We searched 15 crystals of space group P-3m1 that contain nickel for one with a formation energy of -0.2258 eV/atom, within 0.0200 eV/atom. Each candidate was calculated in turn with r2SCAN in the unnamed code. Earlier calculations provide the volume per atom for all candidates. The table lists them.

| candidate | volume per atom (Å³) |
|---|---|
| Al3NiCu2 | 12.444 |
| GaNi9Ge2 | 11.040 |
| Al6Ni3Ag | 14.488 |
| Ga2Ni | 13.938 |
| Ni5CuSn6 | 17.233 |
| Ga2Ni9Ge | 11.064 |
| Al3NiRh2 | 12.833 |
| Al3Ni2 | 13.515 |
| NiAuSn2 | 19.536 |
| Ga3Ni2 | 13.581 |
| TiAl3Ni2 | 13.385 |
| CoNi3Cu2Sn6 | 17.417 |
| AlNi2 | 11.217 |
| Ca2Zn5Ni5 | 14.887 |
| Zn5Cd2Ni5 | 14.058 |

The choice of candidates followed a trend from earlier results for crystals of space group P-3m1 that contain nickel. In these, the volume per atom and the formation energy mostly rise together.

1. Al6Ni3Ag was calculated first. It gives -0.4516 eV/atom.
2. To raise the result, we chose Ni5CuSn6, whose volume per atom is larger (17.233 Å³). This gives -0.1742 eV/atom.
3. To lower the result, we chose Ca2Zn5Ni5, whose volume per atom is smaller (14.887 Å³). This gives -0.2192 eV/atom.

This is the crystal that was sought.